Search over biaxial strain in the (001) plane for the density of InBiO3 (Pnma)

The question is which biaxial strain in the (001) plane brings the density of InBiO3 (Pnma) to 8.64 g/cm³, within 0.01 g/cm³. It is answered with PBE+D3 in CP2K 2026.2. The data set covers 0, +1, +2 and +3 % and no other settings.

The first run, at +2 %, gives 8.47 g/cm³. So far the result is too low. We know that stretching a crystal usually lowers its density. This points to +1 %, which gives 8.56 g/cm³. A linear estimate places the target at about +0.1 %. So the next run is at 0 %, which gives 8.64 g/cm³. This matches the target of 8.64 g/cm³ within the tolerance. The search stops after three runs.